This part concerns TiO2 (P6_222). Using PBE calculations in Quantum ESPRESSO, I search for the share of Ti replaced by Sn at which its lattice parameter a is 6.0038 Å, give or take 0.0100 Å. For this question I am limited to the settings 0, 33.3, 66.7 and 100 %, and I cannot place runs between them.

I started at 0 %, which gives 5.7516 Å. First run: extreme setting, value too low. Remaining settings lie on one side. Run at 66.7 % gives 5.9757 Å.

The change was in the right direction but too small. At 100 %, further along, the result is 6.0289 Å. The search stops here without success. Between the neighbouring settings 66.7 % and 100 %, the result passes the target of 6.0038 Å, but neither of them comes within the tolerance. Of the two, 100 % is closer, giving 6.0289 Å. Linear interpolation between their results puts the target at about 84 %.